Task for NbW2MoSi6Ge2 (Pm): tune the biaxial strain in the (001) plane until the strain normal to the plane hits 0.4 %, within 0.1 %. All runs use PET-MAD-S 1.6 in UPET 0.3.1. The only settings we can calculate are -2, -1, +1 and +2 %.

First run at +2 %: −0.7 %.
We know that a crystal that is stretched in a plane usually gets thinner across it. With the value too low, the next setting is −1 %, and it returns 0.4 %.
The result falls within the tolerance, and the search ends.